I looked for the thickness of a film with (11-20) faces at which ZnS (P6_3mc) has a band gap of 3.023 eV, allowing 0.020 eV either way, using PBEsol in the unnamed plane-wave code. Only the settings 3.8, 5.7, 7.6 and 9.5 Å can be run, and no values in between.

I began at 5.7 Å, which gave 2.693 eV. This value is too low. As one run does not show which way to go, I tried 9.5 Å next, which gave 2.549 eV. The value moved the wrong way. Going instead to 3.8 Å, on the opposite side, gave 3.029 eV. With this result the target is met within the tolerance, after three runs.